Using tblite with GFN1-xTB, we search for the strain along [001] under uniaxial stress at which Sn (diamond) has a transverse strain of −0.461 %, to within 0.060 %. Runs can be done at -1.6, -0.8, +0.8 and +1.6 %, but not at any setting in between or beyond.

The first run, at −0.8 %, gives 0.309 %. Physics helps here: a crystal that is stretched in one direction usually shrinks across it. As the current value is too high, we move to +0.8 %. The result is −0.324 %. The change helped, just not enough, so we push on to +1.6 %. The result there is −0.645 %. The search ends without a match. The neighbouring settings +0.8 % and +1.6 % give results on either side of −0.461 %, and neither falls within the tolerance. Closest is +0.8 %, at −0.324 %. Drawing a straight line between them puts the target at roughly +1.14 %.